Which of 14 crystals of space group Cmmm has a density of 2.46 g/cm³, within 0.40 g/cm³? The density is calculated with PBEsol in VASP, one candidate at a time. Known values of mean atomic mass for all candidates:

\begin{tabular}{lr}
\hline
candidate & mean atomic mass (u) \\
\hline
TaSnS4 & 71.3 \\
TaBiO4 & 75.7 \\
Fe3Co2Pt & 80.1 \\
CaBrCl & 51.8 \\
Fe2CoNi & 57.3 \\
Mg3CdH8 & 16.1 \\
SrMn2O3 & 40.9 \\
Cs3TaNb2O9 & 60.6 \\
TaW5 & 183.4 \\
MnCu3 & 61.4 \\
HfCr3N4 & 48.8 \\
Ta2Nb2CN3 & 75.2 \\
La4FeCuO8 & 57.4 \\
ZrHf2GeO8 & 54.1 \\
\hline
\end{tabular}

Earlier results show a trend for crystals of space group Cmmm. Those whose mean atomic mass is higher mostly have a higher density, and this guides the selection. First, La4FeCuO8 is calculated. Its density is 6.76 g/cm³. The result exceeds the target. Moving to a lower mean atomic mass, we take Mg3CdH8 (16.1 u), which gives 2.57 g/cm³. This value matches the target of 2.46 g/cm³ within the tolerance, so the search ends with this crystal.